There are 11 crystals that contain phosphorus. We need one with a formation energy of -0.3085 eV/atom within 0.0200 eV/atom. Each candidate is run separately with PBEsol in Quantum ESPRESSO.

Candidates and their known mean atomic mass:

| candidate | structure | mean atomic mass (u) |
|---|---|---|
| Al4SbP3 | Amm2 | 40 |
| Ga7SbAs2P4 | Cm | 63 |
| GaIn3As3P | Pmm2 | 84 |
| Ga4Sb3P | P-43m | 84 |
| Hg3P2 | P4_2/nmc | 133 |
| Al5Sb2As2P | R3m | 56 |
| In3AsP2 | Imm2 | 80 |
| In3As2P | C222_1 | 88 |
| MnFe2Co3P3 | Amm2 | 48 |
| Al2Ga5InP8 | I-4 | 48 |
| Y4MgP4O | P-43m | 52 |

Earlier results for crystals that contain phosphorus show that a higher mean atomic mass mostly goes with a higher formation energy. This guides the choice.

First candidate: Ga4Sb3P. Its formation energy is -0.1482 eV/atom. Too high. Next is a crystal with a lower mean atomic mass: In3AsP2, at 80 u. It gives -0.2027 eV/atom. Too high. We choose Ga7SbAs2P4, with a lower mean atomic mass of 63 u. It gives -0.3154 eV/atom. This crystal fits the target -0.3085 eV/atom. The search ends here, after three runs.